### Al2Ga2InAs5 (Cm): determination of the strain along [010] under uniaxial stress required for a specified transverse strain

The aim is to establish, by PBE calculations in GPAW, the strain along [010] under uniaxial stress at which the transverse strain of Al2Ga2InAs5 (Cm) equals −0.482 % to within 0.050 %. Calculations can only be run at the following settings: -2, -1, +1 and +2 %.

At +1 % the result is −0.240 %. The result stands too high, and a crystal that is stretched in one direction usually shrinks across it. On that basis +2 % is chosen next and gives −0.482 %. That is close enough to the target, and the search stops at this point.